I looked for one of 11 crystals of three elements with a minimum direct gap of 4.326 eV within 0.100 eV, calculating the candidates one by one with PBE in GPAW with local orbitals. The crystal structures themselves come from an earlier relaxation with PBEsol. For guidance, the table below gives the known mean atomic mass of each candidate.

| candidate | mean atomic mass (u) |
|---|---|
| FeRuS4 (P2/m) | 47.5 |
| AlGaO3 (R3c) | 28.9 |
| HfPbO3 (I4/m) | 86.7 |
| LiPN2 (I-42d) | 16.5 |
| GeSnO4 (Cmmm) | 42.6 |
| Al2InAs3 (Imm2) | 65.6 |
| HfTiO4 (C2) | 48.4 |
| AlGa3O6 (Cm) | 33.2 |
| LiBeAs (P4/nmm) | 30.3 |
| FeSeS (Pmn2_1) | 55.6 |
| GaAlP2 (P2/m) | 39.7 |

Within crystals of three elements, earlier results point to a smaller minimum direct gap for those with a higher mean atomic mass in most cases, so I used that as a guide.

I started with AlGa3O6, which came out at 2.680 eV.

Since the result is below the target, I picked LiPN2, whose mean atomic mass is lower, at 16.5 u. It came out at 4.764 eV.

Since the result is above the target, I picked AlGaO3, whose mean atomic mass is higher, at 28.9 u. It came out at 3.970 eV.

No luck, I'm sorry to say. The search is done, and whilst the results and the guiding rule suggest a mean atomic mass somewhere from 16.5 u to 28.9 u, there isn't an untried candidate within those bounds. Of everything tested, AlGaO3 came nearest, at 3.970 eV.